Which pressure gives Al2BN3 (P3m1) a density of 3.42 g/cm³, within 0.01 g/cm³? Runs with PET-OMAD-S in UPET settle it. Calculations are limited to the settings 0, 3, 6, 9 and 12 GPa.

We start at 0 GPa and obtain 3.29 g/cm³. The current result is too low. Because pressure raises the density, the step goes to 6 GPa. It gives 3.38 g/cm³. A linear estimate based on the last two runs gives about 8.7 GPa. The closest setting available is 9 GPa, with 3.42 g/cm³. The target is met at 9 GPa, with 3.42 g/cm³, after three runs in total.

Table of the runs described above, in the order made:

```
pressure (GPa)	density (g/cm³)
0	3.29
6	3.38
9	3.42
```